# Search over pressure for a set Fermi velocity of MnCdFePb (P4mm)

Goal for MnCdFePb (P4mm): find the pressure that gives a Fermi velocity of 2.69 ×10⁵ m/s, to within 0.01 ×10⁵ m/s. Runs are done in FLEUR MaX-R8.1 at the WC level. Before these calculations, all structures had been relaxed using PBEsol. Runs can be done only at 0, 1.5, 3, 4.5 and 6 GPa.

First run at 0 GPa: 2.66 ×10⁵ m/s.

With the first run at the end of the range and the result too low, the search can only go one way. 3 GPa comes next and gives 2.72 ×10⁵ m/s.

Drawing a straight line through the two latest results points to roughly 1.5 GPa. At 1.5 GPa, the nearest setting, the value is 2.69 ×10⁵ m/s.

Close enough to 2.69 ×10⁵ m/s. Stopped after three runs.